The strain normal to the plane of Ti2AlCu (P4/mmm) is to be brought to 1.253 %, with a tolerance of 0.100 %, by varying the biaxial strain in the (001) plane. All values are obtained from r2SCAN calculations in VASP 6.6.1. The settings at which a calculation may be performed are restricted to -1, -0.5, +0.5 and +1 %.

The search is begun at +1 %, where -1.187 % is found.

It is known that a crystal that is stretched in a plane usually gets thinner across it. With the current value too low, the setting is therefore moved to +0.5 %, and -0.579 % is obtained.

The linear estimate from the last two runs is about -1.01 %. Since -1 % is the nearest available setting, it is chosen, and it gives 1.258 %.

The target of 1.253 % is thus met within the tolerance, and the search is complete after three runs.